Using Tersoff in LAMMPS, we searched for the strain along [1-100] under uniaxial stress at which the density of SiC (P3m1) came to 3.123 g/cm³, within 0.004 g/cm³. Calculations could be done only for the settings -2, -1, 0, +1 and +2 %, and no values between or beyond these were available.

At 0 %, the first calculation gave 3.157 g/cm³. At this point the value was too high. From physics, stretching a crystal usually lowers its density. Following this, +2 % was run next and gave 3.115 g/cm³. Since the target fell between the values at 0 % and +2 %, I chose +1 %, which lies between them. This gave 3.136 g/cm³. Although the target of 3.123 g/cm³ fell between the results of +1 % and +2 %, neither of these neighbouring settings came within the tolerance, so the search found no setting. The nearest result was 3.115 g/cm³, obtained with +2 %. Linear interpolation placed the target at roughly +1.6 %.